Sought here is the share of Ta replaced by Hf that gives Ta2VN3 (P-6) a lattice parameter a of 5.1411 Å within 0.0007 Å. The values come from PET-MAD-S 1.6 in UPET 0.3.1. At settings other than 0, 8.33, 16.67 and 25 %, no runs can be done.

At 8.33 %, the first run gives 5.1326 Å. With the value below target and no direction yet known, a run at 0 % follows and yields 5.1270 Å. On the other side, at 25 %, the value is 5.1416 Å, after the last step went the wrong way. The target of 5.1411 Å is met within the tolerance, and the search is complete after three runs. Between the runs, an interpolation places exactly 5.1411 Å at about 24.07 %.